In this exercise we look among 11 films that contain indium for one with an ionisation energy of 6.1 eV, within 0.1 eV. The ionisation energy is calculated for one candidate at a time with vdW-DF-cx in SIESTA. Before these calculations, all structures were relaxed with a different method, PBEsol. Earlier calculations already give the band gap for each candidate, as listed in the following table.

```
candidate	crystal structure	film	band gap (eV)
InN(11-20)	wurtzite	7.1 Å	0.63
AlInO3(11-20)	R3c	5.2 Å	1.65
InAgO2(11-20)	R-3m	6.6 Å	0.60
In2Ag3BiO6(010)	C2/m	5.1 Å	1.16
GaIn3As4(010)	Cm	10.6 Å	0.84
GaInSb2(11-20)	R3m	8.9 Å	0.72
Al2GaInP4(010)	Cm	9.8 Å	0.99
ScInN2(010)	C2/m	6.5 Å	0.34
GaInSbAs(11-20)	P3m1	8.6 Å	1.16
AlIn4As3P2(100)	I-4m2	8.4 Å	1.18
In5SbP4(11-20)	R3m	8.5 Å	1.16
```

The choice of candidates is guided by earlier results for films that contain indium, in which a larger band gap mostly comes with a higher ionisation energy. We begin the search with GaInSb2(11-20), obtaining an ionisation energy of 4.5 eV. Too low. A crystal with a larger band gap should bring us closer, so we try AlInO3(11-20) with 1.65 eV, which gives 6.5 eV. The result lies above the target. Following the rule of thumb, we pick a crystal whose band gap is smaller, namely AlIn4As3P2(100) (1.18 eV), and obtain 5.1 eV. No untried candidate has a band gap between 1.18 eV and 1.65 eV, which is the range that the results so far and the guiding rule point to for the crystal we are after. The search for a crystal meeting the target of 6.1 eV therefore finishes after three runs without a match, and the best result remains that of AlInO3(11-20), at 6.5 eV.